Finding the shear strain between [1-100] and [0001] that gives Ru (hcp) a chosen mean nearest-neighbour distance

For Ru (hcp), we look for the shear strain between [1-100] and [0001] at which the mean nearest-neighbour distance comes to 2.6036 Å, within 0.0020 Å. Each run is a calculation with PET-OMAD-S in UPET. Calculations are available only at the following settings: 0, +1.12, +2.25 and +3.38 %.

At 0 %, the first calculation gives 2.6303 Å. Since the first run already sat at one end of the range of settings and its value was too high, the remaining candidates all lie on one side of it. Of these, +1.12 % comes next, and it gives 2.6166 Å. If we draw a straight line through the last two results, it meets the target near +2.2 %. We run at +2.25 %, the closest setting available, and obtain 2.6030 Å. With this, the target of 2.6036 Å is met within the tolerance, and the search is complete.

All the runs discussed so far appear in the table below, listed in the order they were done.

```
strain (%)  mean nearest-neighbour distance (Å)
0                                        2.6303
1.12                                     2.6166
2.25                                     2.6030
```